### Which of the films with (0001) faces has the wanted ionisation energy

Which of 8 films with (0001) faces has an ionisation energy of 6.12 eV, within 0.10 eV? The ionisation energy is calculated for one candidate at a time. The calculations use HSEsol in VASP 6.6.1. The crystal structures were relaxed beforehand with r2SCAN.

The table below shows the band gap for each candidate. These values come from earlier calculations.

```
candidate     crystal structure              film  band gap (eV)
Na3Bi(0001)            P6_3/mmc            19.2 Å           0.41
GeO2(0001)               P3_221             5.7 Å           3.81
Ge(0001)               P6_3/mmc  13.4 Å, H-capped           0.91
Te(0001)                 P3_121             6.0 Å           0.53
C(0001)                P6_3/mmc   8.3 Å, H-capped           3.42
Y2O3(0001)                P-3m1            11.6 Å           5.57
Sn3N4(0001)              P6_3/m             8.6 Å           0.95
ScInO3(0001)                R-3            19.1 Å           4.46
```

Earlier results cover films with (0001) faces. In them, the ionisation energy is mostly higher where the band gap is larger. This helps decide which candidate to try.

The first candidate is GeO2(0001). Its ionisation energy comes out at 9.36 eV. Too high. The next candidate needs a smaller band gap. That is Te(0001), at 0.53 eV. Its result is 6.10 eV. The result for Te(0001) is 6.10 eV. That is within the tolerance. The search ends after two runs.